# Search among crystals that contain tungsten by elastic constant C33

Sought is the one among 9 crystals that contain tungsten whose elastic constant C33 equals 786 GPa within 10 GPa. Each candidate is calculated in turn with PET-OMat-S using UPET 0.3.1. Earlier calculations give the following values of formation energy for the candidates.

```
candidate,formation energy (eV/atom)
AlCu2W (P4/mmm),0.050
ZrW2N3 (P-3m1),-0.497
Co4W (I4/m),0.033
V3Al2WC2 (P3m1),-0.439
NbW2Si3Ge3 (I4mm),-0.178
V5W2N7 (P-6m2),-0.978
Nb3W5 (R32),0.103
Ti2NiW (P4/mmm),-0.213
NbCr2WN2 (P4mm),-0.432
```

For crystals that contain tungsten, earlier results point to a trend: a higher formation energy mostly comes with a lower elastic constant C33. The choice of candidates follows it.

A first calculation, for NbCr2WN2, yields an elastic constant C33 of 504 GPa.

The next candidate, V5W2N7, has a lower formation energy (-0.978 eV/atom), as the last result was too low. It gives 790 GPa.

Since the result falls within the tolerance of the target, this crystal is the answer and the search ends.